**Search over pressure for a wanted volume per atom of BeSe (zinc blende)**

This workflow looks for the pressure that brings the volume per atom of BeSe (zinc blende) to 16.20 Å³, allowing a deviation of 0.07 Å³, and answers the question with LDA calculations in the unnamed code. Calculations are limited to a fixed set of settings, namely -2, -1, 0, 0.9, 2.1, 4.5, 9, 15, 22.5 and 30 GPa.

The first run, at 0 GPa, gives 16.40 Å³. The latest result is too high. The next setting is taken from the side indicated by the fact that pressure lowers the volume per atom, so the search proceeds to 15 GPa, where the value is 14.30 Å³. Drawing a straight line through the two most recent results puts the target near 1.43 GPa, so the next run uses the closest available setting, 0.9 GPa, and obtains 16.23 Å³. The value is close enough to the target, and the workflow ends the search at this point.

The table below lists every run described above, in the order in which it was made.

| pressure (GPa) | volume per atom (Å³) |
|---|---|
| 0 | 16.40 |
| 15 | 14.30 |
| 0.9 | 16.23 |